# Finding a target maximum zone-centre phonon frequency without LO shift among crystals of the Cu3Au type

To find, among 13 crystals of the Cu3Au type, the one with a maximum zone-centre phonon frequency without LO shift of 266.45 cm⁻¹, within 7.00 cm⁻¹, I calculated the candidates one by one using r2SCAN in VASP. The table below lists the mean atomic mass of each candidate, which was already known.

| candidate | mean atomic mass (u) |
|---|---|
| TaHg3 | 195.7 |
| Cu3Ag | 74.6 |
| CrIr3 | 157.2 |
| TiPt3 | 158.3 |
| CaSn3 | 99.1 |
| Ni3Ge | 62.2 |
| Ir3Pb | 196.0 |
| YAl3 | 42.5 |
| NbRh3 | 100.4 |
| Nb3Si | 76.7 |
| CaBi3 | 166.8 |
| CoNi3 | 58.8 |
| Fe3Sn | 71.6 |

For crystals of the Cu3Au type, earlier results show the mean atomic mass and maximum zone-centre phonon frequency without LO shift mostly move in opposite directions: where the mean atomic mass is higher, the maximum zone-centre phonon frequency without LO shift is mostly lower. That guided the choice.

To begin with I took Ir3Pb, which gave 166.70 cm⁻¹. That is too low, so next I took a crystal with a lower mean atomic mass: NbRh3, whose mean atomic mass is 100.4 u. It gave 219.63 cm⁻¹. Since the result was below the target, I moved to CoNi3, with a lower mean atomic mass of 58.8 u, and got 284.48 cm⁻¹. From a straight line through the last two results I estimated a mean atomic mass of about 70.4 u, and Fe3Sn, at 71.6 u, was the closest one still untried. Its result was 266.30 cm⁻¹. That matches 266.45 cm⁻¹, so this crystal is the one the search was after.